Find one of 10 crystals of two elements whose maximum zone-centre phonon frequency without LO shift is 376.34 cm⁻¹, within 8.00 cm⁻¹. You compute the candidates one after another using PET-MAD-S 1.6+D3(BJ) in UPET. For each candidate we already know the mean nearest-neighbour distance from previous calculations, as the table shows.

\begin{tabular}{lrr}
\hline
candidate & structure & mean nearest-neighbour distance (Å) \\
\hline
InSe & C2/m & 2.67 \\
InSb & zinc blende & 2.82 \\
InS & C2/m & 2.53 \\
AgCl & wurtzite & 2.57 \\
As2S3 & R-3m & 2.52 \\
ScP & zinc blende & 2.55 \\
GaTe & C2/m & 2.54 \\
GaS & P6\_3/mmc & 2.33 \\
SnO2 & P6\_222 & 1.92 \\
K2Te & antifluorite & 3.50 \\
\hline
\end{tabular}

The choice follows a trend from earlier results for crystals of two elements. Where the mean nearest-neighbour distance is larger, the maximum zone-centre phonon frequency without LO shift is mostly lower.

1. First you compute InSe and get 226.92 cm⁻¹.
2. That is too low, so the next candidate has a smaller mean nearest-neighbour distance: GaS, with 2.33 Å. It gives 365.67 cm⁻¹.
3. The result lies below the target. You move to a smaller mean nearest-neighbour distance and pick SnO2 (1.92 Å), which yields 924.13 cm⁻¹.

The search ends here without a match. The results so far and the rule that guides the search place the mean nearest-neighbour distance of the wanted crystal between 1.92 Å and 2.33 Å, but none of the untried candidates lies in that range. The closest result is that of GaS, at 365.67 cm⁻¹.